**Finding a target Debye temperature among crystals that contain cadmium**

The question here is which of 13 crystals that contain cadmium reaches a Debye temperature of 393.74 K, within 10.00 K. Candidates are calculated one after the other with MACE-MPA-0, using MACE. Earlier calculations give the mean nearest-neighbour distance for every candidate, as shown in the following table.

```
candidate	mean nearest-neighbour distance (Å)
ZnCd4Te5 (Imm2)	2.8032
GaCd2AgSe4 (I-42m)	2.5498
AlCd2CuSe4 (I-4)	2.5031
Cd4SnTeS4 (R3m)	2.7971
AlInCdO4 (Imma)	2.0238
HfCd2SnO6 (R3)	2.1062
CdSnO3 (R3c)	2.1057
MnCdSn2O6 (R3)	2.1010
Cd2SeS (R-3m)	2.7955
CaCdAsI (Pmm2)	2.7701
MgGa2In2CdO8 (Cm)	2.0346
CdO (rock salt)	2.3867
BaCd3O4 (Pm-3m)	2.5119
```

Among crystals that contain cadmium, earlier results suggest that the Debye temperature mostly falls as the mean nearest-neighbour distance rises. The search uses this to choose the next candidate.

1. For the first candidate, Cd2SeS, the calculation gives 250.62 K.
2. That is below the target. The next candidate therefore has a smaller mean nearest-neighbour distance: CdO, at 2.3867 Å, which gives 324.90 K.
3. To bring the result up, the search picks a crystal with a smaller mean nearest-neighbour distance: HfCd2SnO6 (2.1062 Å). It gives 329.56 K.
4. The last result is too low, so a crystal with a smaller mean nearest-neighbour distance is next: AlInCdO4, whose mean nearest-neighbour distance is 2.0238 Å. It gives 438.80 K.
5. Drawing a straight line through the last two points gives a mean nearest-neighbour distance of roughly 2.0578 Å for the target, and the nearest remaining candidate, MgGa2In2CdO8 (2.0346 Å), yields 401.58 K.

This crystal fits the search, and no further candidates are needed.